**The effective electron mass of crystals that contain magnesium: a search for a wanted value**

We now ask which of 8 crystals that contain magnesium has an effective electron mass of 0.416 mₑ, within 0.010 mₑ. The effective electron mass is calculated with GLLB-SC in GPAW 26.7.0, one candidate at a time. Before these calculations, the structures were relaxed with a different method, PBE.

For reference, we list the minimum direct gap of each candidate. These values come from earlier calculations.

<table>
<tr><th>candidate</th><th>minimum direct gap (eV)</th></tr>
<tr><td>MgHgF4 (Cmmm)</td><td>4.9</td></tr>
<tr><td>MgO (rock salt)</td><td>7.9</td></tr>
<tr><td>MgS (rock salt)</td><td>6.2</td></tr>
<tr><td>MgCd2HgTe4 (Cm)</td><td>1.3</td></tr>
<tr><td>MgTe (rock salt)</td><td>3.5</td></tr>
<tr><td>MgSe (rock salt)</td><td>4.5</td></tr>
<tr><td>Mg2CdHgTe4 (Cm)</td><td>1.8</td></tr>
<tr><td>Y4MgZnSe8 (F-43m)</td><td>1.8</td></tr>
</table>

In earlier results for crystals that contain magnesium, crystals whose minimum direct gap is larger mostly have an effective electron mass that is larger. This gives us a reasonable order in which to try the candidates.

For MgS, the first crystal we calculate, the effective electron mass is 0.389 mₑ. Since the value is too low, the next candidate should have a larger minimum direct gap. We take MgO, with 7.9 eV, which gives 0.414 mₑ. That matches the target of 0.416 mₑ, so this is the crystal we wanted, and the search is complete after two runs.